## Selecting a crystal from the crystals of space group P3m1 that contain sulfur by its effective electron mass

We sought which of 12 crystals of space group P3m1 that contain sulfur has an effective electron mass of 0.06 mₑ, within 0.01 mₑ, calculating the effective electron mass one candidate at a time with PBE in the unnamed code. From earlier calculations, the minimum direct gap is available for all candidates. These values are listed below.

| candidate | minimum direct gap (eV) |
|---|---|
| HgPbS2 | 0.80 |
| Zn3HgSeS3 | 0.74 |
| MgS | 3.37 |
| Mg2Cd4TeS5 | 0.36 |
| Cd3HgSeS3 | 0.33 |
| Zn2CdHgS4 | 0.68 |
| CdS | 1.06 |
| Cd4Pb2TeS5 | 1.08 |
| Mg6TeSe4S | 1.53 |
| Ca2CdHgS4 | 0.88 |
| CdPbS2 | 1.89 |
| ZnPbS2 | 1.70 |

In earlier results for crystals of space group P3m1 that contain sulfur, crystals with a larger minimum direct gap mostly had a larger effective electron mass as well, which guides the selection here.

Calculated first, ZnPbS2 has an effective electron mass of 0.45 mₑ. Being too high, this led us to a candidate with a smaller minimum direct gap, namely Cd3HgSeS3 (0.33 eV), for which the calculation gives 0.05 mₑ. The search therefore ends with this crystal, which is the one that was sought.